# Which biaxial strain in the (110) plane brings GaN (zinc blende) to the wanted mean nearest-neighbour distance?

This report tracks a search: we vary the biaxial strain in the (110) plane for GaN (zinc blende) until its mean nearest-neighbour distance reaches 1.945 Å within 0.002 Å, calculating with PBE in CP2K 2026.2. We restrict the search to -2.4, -1.2, 0, +1.2 and +2.4 %, since the setup allows runs at these settings only.

At −1.2 %, the first calculation yields 1.960 Å.

The last run leaves the value too high. It is known that stretching a crystal usually moves its atoms apart. Accordingly, the next run takes −2.4 %, giving 1.945 Å.

This lies within the tolerance, and the search closes after two runs.